## Maximum zone-centre phonon frequency without LO shift screening of crystals that contain cadmium against a target value

The aim is to find which of 12 crystals that contain cadmium has a maximum zone-centre phonon frequency without LO shift of 270 cm⁻¹, to within 10 cm⁻¹. The maximum zone-centre phonon frequency without LO shift is calculated for one candidate at a time with PBEsol in the unnamed plane-wave code.

The search is guided by the mean atomic mass, which is already known for all candidates:

| candidate | structure | mean atomic mass (u) |
|---|---|---|
| Mg2ZnCdSe4 | P3m1 | 67.8 |
| ZnCdSeS | Pmm2 | 72.2 |
| Zn3CdSe2S2 | P3m1 | 66.3 |
| Cd3TeSe2 | Cmc2_1 | 103.8 |
| Cd5HgSe6 | P3m1 | 103.0 |
| Mg3Zn2CdTe6 | P31m | 90.1 |
| CdAg2Au | P-3m1 | 131.3 |
| MgCd3S4 | I-42m | 61.2 |
| CdIrSi3 | I4mm | 77.8 |
| MgCdSi2P4 | I-4 | 39.6 |
| Cd2SiGeN4 | I-4 | 47.7 |
| CdTe | R3m | 120.0 |

Earlier results for crystals that contain cadmium show that those with a higher mean atomic mass mostly have a lower maximum zone-centre phonon frequency without LO shift, and this guides the choice of candidates.

A first calculation, for MgCdSi2P4, returns 477 cm⁻¹. With the value above the target, a candidate with a higher mean atomic mass is needed, and ZnCdSeS (72.2 u) gives 269 cm⁻¹. That matches the target of 270 cm⁻¹ to within tolerance, so this crystal is the one sought, found after two runs.